The question here is which strain along [001] under uniaxial stress brings the volume per atom of Ti4CN3 (Cmmm) to 9.86 Å³, with a tolerance of 0.01 Å³. The runs were done with PBE in VASP. Runs are possible only at the following settings: 0, +1.2, +2.4 and +3.6 %.

The first run, at +1.2 %, gives 9.80 Å³.

Because stretching a crystal usually gives it more volume, a value that is too low calls for +3.6 % next. This run gives 9.93 Å³.

A linear estimate from the last two runs puts the target near +2.3 %. We run at +2.4 %, the closest setting available, and get 9.86 Å³.

This meets the target of 9.86 Å³ within the tolerance, so no further runs are needed. In total the search took three runs.